### Locating the biaxial strain in the (110) plane at which ZnO2 (Pa-3) reaches a target maximum zone-centre phonon frequency without LO shift

Search over biaxial strain in the (110) plane for ZnO2 (Pa-3). Goal: maximum zone-centre phonon frequency without LO shift 880.91 cm⁻¹ ± 0.40 cm⁻¹. Each run uses r2SCAN+D4 in the unnamed code. The available settings are limited to -0.5, 0, +0.5 and +1 %.

First run, at 0 %: 885.42 cm⁻¹.

The value is too high, and one run does not show the direction. A second run at -0.5 % gives 888.94 cm⁻¹.

The last two runs, joined by a straight line, put the target near +0.64 %. The run at +0.5 %, the closest setting available, gives 882.81 cm⁻¹.

From a straight line through the two latest results, the target is expected near +0.81 %. At +1 %, the nearest setting available, the result is 880.71 cm⁻¹.

The target was 880.91 cm⁻¹. This result is within tolerance, and the search stops here.